This entry searches 13 crystals of space group R3m for one with a maximum zone-centre phonon frequency without LO shift of 300 cm⁻¹, within 20 cm⁻¹. Candidates are calculated one by one with PBEsol in the unnamed code.

The mean atomic mass of each candidate is already known:

| candidate | mean atomic mass (u) |
|---|---|
| CuGeAsSe | 72.5 |
| Tl3SbSe3 | 138.8 |
| GaInSb2 | 107.0 |
| Al2GaIn2N5 | 42.3 |
| GaCuO2 | 41.3 |
| InAuTe2 | 141.7 |
| Zn3CdSiSnO8 | 41.7 |
| CsLiTaNbO6 | 51.0 |
| Mg2Zn2CdS5 | 45.2 |
| Zn5Cd2Te6S | 96.4 |
| TaWC | 125.6 |
| Al7As6P | 47.8 |
| Zn4TeSe3 | 78.3 |

For crystals of space group R3m, earlier results indicate that the maximum zone-centre phonon frequency without LO shift is mostly lower where the mean atomic mass is higher. The search uses this to decide which candidate to try.

The first candidate is Zn3CdSiSnO8. Its maximum zone-centre phonon frequency without LO shift is 747 cm⁻¹.

Above the target. A higher mean atomic mass is needed, so GaInSb2 comes next, with 107.0 u. Its result is 206 cm⁻¹.

A straight line through the last two points meets the target near a mean atomic mass of 95.7 u. Among those left, Zn5Cd2Te6S is nearest with 96.4 u. Its result is 304 cm⁻¹.

That matches 300 cm⁻¹. Search done after three runs.